The task: among 11 crystals that contain cadmium, find a crystal with a formation energy of -0.8330 eV/atom, within 0.0500 eV/atom. VASP 6.6.1 with r2SCAN calculates one candidate after another. For each candidate, the mean nearest-neighbour distance is already known from earlier calculations:

| candidate | structure | mean nearest-neighbour distance (Å) |
|---|---|---|
| RbCdF3 | cubic perovskite | 2.40 |
| Mg5CdAs4 | P-42m | 2.66 |
| GaIn3Cd2O8 | R-3m | 2.10 |
| Cd3SnS4 | Pm-3m | 2.77 |
| Mg5Cd6HgTe6S6 | P31m | 2.63 |
| CdSn4Te3S2 | I4mm | 2.86 |
| MgCd7Se8 | P3m1 | 2.64 |
| Mg3CdSe4 | Cm | 2.58 |
| Cd6Te5Se | P2/m | 2.90 |
| ZnIn4CdO8 | F-43m | 2.13 |
| Cd5PbSe3S3 | Cm | 2.59 |

Among crystals that contain cadmium, a larger mean nearest-neighbour distance mostly goes with a higher formation energy, as earlier results show. The search uses this to choose its candidates. The first candidate, CdSn4Te3S2, gives -0.3094 eV/atom. The result lies above the target. We therefore turn to Mg5CdAs4, whose mean nearest-neighbour distance of 2.66 Å is smaller, and obtain -0.5187 eV/atom. A straight line through the last two results puts the target at a mean nearest-neighbour distance of about 2.36 Å. Among the crystals left, RbCdF3 comes nearest with 2.40 Å, and it gives -2.7146 eV/atom. The last two points, on a straight line, place the target near a mean nearest-neighbour distance of 2.62 Å. We choose Mg5Cd6HgTe6S6, whose mean nearest-neighbour distance of 2.63 Å comes closest, and obtain -0.8340 eV/atom. This value meets the target of -0.8330 eV/atom, so the search has found its crystal.